The question is which biaxial strain in the (0001) plane gives AlBN2 (R3m) a minimum direct gap of 3.735 eV, with a tolerance of 0.020 eV. LDA calculations in VASP 6.6.1 settle it. Only the settings -1.5, 0, +1.5 and +3 % are available for calculation, and no values in between can be run.

A first run at 0 % yields 3.672 eV. That is too low, and one run does not show which way to go, so a second run follows at +3 %. It gives 3.815 eV. A straight line through the last two runs reaches the target at about +1.3 %. The nearest available setting, +1.5 %, gives 3.770 eV. Between the adjacent settings 0 % and +1.5 % the result crosses 3.735 eV, but neither lands within the tolerance, so no available setting fits. The nearest result is 3.770 eV, from +1.5 %. A straight line through both results meets the target at roughly +1.0 %.